The task is to find the biaxial strain in the (001) plane at which the volume per atom of AlGa4As4P (Cm) reaches 22.54 Å³, within 0.03 Å³. This is answered by calculations with PET-OMat-S+D3(BJ) in UPET 0.3.1. Only the settings 0, +0.75, +1.5 and +2.25 % are available for the runs.

The initial calculation at 0 % yields 22.32 Å³.

The current value is too low. It is known that stretching a crystal usually gives it more volume, so the search continues with +0.75 %, which yields 22.54 Å³. This is within the tolerance, and the search ends here.